# Reaching a target strain normal to the plane in Sr2Cu2SiGe (Pmm2) by adjusting the biaxial strain in the (001) plane

The question here is at which biaxial strain in the (001) plane the strain normal to the plane of Sr2Cu2SiGe (Pmm2) reaches -0.933 %, within 0.200 %. We answer it with PBEsol calculations in VASP. The available settings are limited to -2, -1, +1 and +2 %.

The first run, at -2 %, gives 1.922 %. Our current value is too high, and a crystal that is stretched in a plane usually gets thinner across it. The search therefore moves to -1 %, which gives 0.958 %. From a straight line through the previous two runs, the estimate is about +1.0 %. The next run is at +1 %, as near to it as we can get, giving -0.930 %. This is close enough to the target, and no further runs are needed.

The table below lists all the runs described above, in the order in which they were made.

```
strain (%)  normal strain (%)
-2                      1.922
-1                      0.958
1                      -0.930
```